Among 9 sheets that contain antimony, we searched for one with an energy above the bulk of 0.42 J/m², within 0.01 J/m², calculating the energy above the bulk with r2SCAN+D3(BJ) in the unnamed code for one candidate at a time. The layer spacing of each candidate, known from earlier calculations, is listed below.

```
candidate,form,layer spacing (Å)
BiSbS2I2,2 layers,8.609
InSbS,2 layers,5.647
Bi3SbTe3Se3,2 layers,10.135
SbSe2,2 layers,5.173
Bi2Sb2Te5Se,3 layers,10.367
InSbTe2Se,3 layers,9.997
Bi3SbTe6,2 layers,10.506
ScSbTe2Se,3 layers,10.029
SbS2,4 layers,5.204
```

Candidates were chosen according to earlier findings for sheets that contain antimony, in which a larger layer spacing mostly accompanied a lower energy above the bulk.

First, 0.39 J/m² was obtained for BiSbS2I2.

As the result was too low, InSbS followed, with a smaller layer spacing of 5.647 Å. It gave 0.32 J/m².

The result for InSbS moved away from the target, contrary to the rule of thumb, so the layer spacing did not determine the outcome alone. The search continued. Since the value fell short of the target, the next candidate was chosen with a smaller layer spacing. The calculation for SbSe2 (5.173 Å) yielded 0.42 J/m².

The result met the target of 0.42 J/m² within the tolerance, and this crystal was taken as the one sought.